Question: which of these 10 crystals that contain gallium reaches a band gap of 1.45 eV, within 0.04 eV? We answer it with GLLB-SC in GPAW 26.7.0, one candidate per run. The structures used here come from an earlier relaxation with PBE+D3(BJ), which is another method. We already know the mean atomic mass of all candidates. The table gives it.

```
candidate      structure  mean atomic mass (u)
Ga3Se2S               Cm                 66.53
Ga2TeSe               Cm                 86.50
GaTe              P6_3mc                 98.66
GaSe                 R3m                 74.35
Ga4SeS3             P3m1                 56.76
Ga6In6TeSe9S2       P31m                 83.74
Ga2In6Se5S3         P3m1                 82.46
GaInSeS             P3m1                 73.89
Ga8Te2Se5S          P3m1                 77.49
Ga8Se7S             P3m1                 71.42
```

Among crystals that contain gallium, the band gap is mostly smaller where the mean atomic mass is higher. This is known from earlier results. We choose candidates with it in mind.

1. For Ga8Se7S, the first candidate, the band gap is 1.56 eV.
2. The result is too high, so we go to a higher mean atomic mass. The next candidate is GaInSeS (mean atomic mass 73.89 u). We get 1.45 eV.

The search ends here, after two runs. This is the crystal we looked for.